The question here is at which share of Al replaced by Co the volume per atom of Al (fcc) reaches 16.2 Å³, within 0.3 Å³. We answer it with PBEsol calculations in VASP. The available settings are limited to 0, 25, 50, 75 and 100 %.

The first calculation is done at 75 %. It comes out at 11.0 Å³. Since the value is too low and one run shows no direction, we add a run at 25 %. It comes out at 13.3 Å³. Still short of the target, though closer. Going further, to 0 %, we obtain 16.2 Å³. The result is close enough to the target, so we are done after three runs.

The following table gathers every run described so far, listed in the order they were made.

| share replaced (%) | volume per atom (Å³) |
|---|---|
| 75 | 11.0 |
| 25 | 13.3 |
| 0 | 16.2 |